Among 12 crystals that contain bismuth, I searched for the one whose formation energy is -2.72 eV/atom, with a tolerance of 0.10 eV/atom. I calculated the formation energy for each candidate in turn using PBE in VASP 6.6.1.

From earlier calculations, I already knew the mean nearest-neighbour distance of each candidate. These values are listed here:

```
candidate,structure,mean nearest-neighbour distance (Å)
CuBiTe2,P3m1,2.74
KTl2Bi,Heusler,3.54
AlBi3O6,Cm,2.08
Al2Ga4Bi3P3,P-4m2,2.53
SrBiClO2,Cmcm,2.50
LaAl2BiO6,P4_2/mcm,2.04
Ca3VBiO7,I4mm,2.08
Zn6InBi,R-3m,2.69
Ca6BiSbN2,Fm-3m,2.65
GaInBiAs,R3m,2.62
La2AlBiO6,R-3,2.08
NiPdBi2,P-3m1,2.76
```

Earlier results for crystals that contain bismuth show that those with a larger mean nearest-neighbour distance mostly have a higher formation energy. I used this to guide my choice. The search started with SrBiClO2, whose formation energy turned out to be -2.03 eV/atom. This was too high, so I chose a crystal with a smaller mean nearest-neighbour distance next: Ca3VBiO7, whose mean nearest-neighbour distance is 2.08 Å. It gave -2.20 eV/atom. Since the result was above the target, I moved to a smaller mean nearest-neighbour distance and tried LaAl2BiO6 (2.04 Å), which gave -2.68 eV/atom. This crystal matches the target of -2.72 eV/atom within the tolerance, which ended my search.